Crystals with the hcp structure: a search by elastic constant C13

Which of 16 crystals with the hcp structure has an elastic constant C13 of 63.9 GPa, within 9.0 GPa? I calculate the elastic constant C13 with PET-OMAD-S in UPET, one candidate at a time. For each candidate, the volume per atom is known from earlier work, and I collect the values in the following table.

| candidate | volume per atom (Å³) |
|---|---|
| Be | 7.8 |
| Rh | 13.5 |
| Lu | 27.0 |
| Pd | 14.6 |
| Y | 31.3 |
| Al | 16.3 |
| Hf | 21.7 |
| Ti | 16.7 |
| Ta | 18.1 |
| Sc | 23.6 |
| Na | 36.4 |
| Sr | 52.1 |
| Mg | 22.4 |
| Li | 20.3 |
| Ag | 16.6 |
| Re | 14.6 |

Among crystals with the hcp structure, earlier results show that a larger volume per atom mostly comes with a lower elastic constant C13. So I use the volume per atom to decide which candidate to try. My first calculation is for Ta, which gives 174.0 GPa. I need a lower value, so I go to a crystal with a larger volume per atom. For Y, with 31.3 Å³, I get 23.1 GPa. By a straight line through the two latest results, the target should lie at a volume per atom near 27.7 Å³. The remaining crystal closest to this is Lu (27.0 Å³). Its result is 22.3 GPa. The result for Lu moved away from the target, against the rule of thumb, so volume per atom is not all that counts. I continue the search. Since the value is too low, I move to Hf, whose volume per atom is smaller at 21.7 Å³. The result is 61.5 GPa. This is the crystal I was after, which ends the search.